Which pressure gives SnPb4Se2S3 (I4/mmm) a mean nearest-neighbour distance of 2.947 Å, to a tolerance of 0.002 Å? Runs with r2SCAN in VASP settle the question. The settings open to calculation are restricted to 0, 1, 2 and 4 GPa.

At 0 GPa, the starting point, the result is 2.961 Å.

It is known that pressure usually brings the atoms closer together. With the current value too high, the appropriate next setting is therefore 1 GPa, giving 2.948 Å.

The target of 2.947 Å is met at 1 GPa, with 2.948 Å, after two runs.